Finding the strain along [100] under uniaxial stress at which PbGeO3 (Cm) reaches a target transverse strain

The aim here is to find the strain along [100] under uniaxial stress at which the transverse strain of PbGeO3 (Cm) equals 0.16 % to within 0.02 %. The calculations use PET-OMAD-S as implemented in UPET. Calculations are available only at -2, -1, +1 and +2 %.

The search starts at −1 %, where the result is 0.09 %. It is known that a crystal that is stretched in one direction usually shrinks across it. Given a result that is too low, the search continued with −2 %, which gave 0.17 %. This meets the target 0.16 % within the tolerance, and no further run is needed.